### The share of Sn replaced by Pb at which Ge2Sn3C (I-4m2) reaches a target lattice parameter c

We look for the share of Sn replaced by Pb that brings the lattice parameter c of Ge2Sn3C (I-4m2) to 17.7493 Å within 0.0400 Å, using PET-OMAD-S in UPET 0.3.1. Runs are possible at 0, 16.7, 66.7, 83.3 and 100 %, and at no other setting.

A first run at 83.3 % returns 18.2905 Å.

The result lies above the target. To find the direction, we run at 66.7 %, which yields 18.2391 Å.

Still short of the target, we step further to 16.7 %, which returns 17.7477 Å.

We accept this result, since it falls within the tolerance around the target 17.7493 Å. The search ends after three runs.

Interpolation between the runs puts exactly 17.7493 Å at about 16.9 %.

The table lists every run described above, in the order in which we make them.

| share replaced (%) | c (Å) |
|---|---|
| 83.3 | 18.2905 |
| 66.7 | 18.2391 |
| 16.7 | 17.7477 |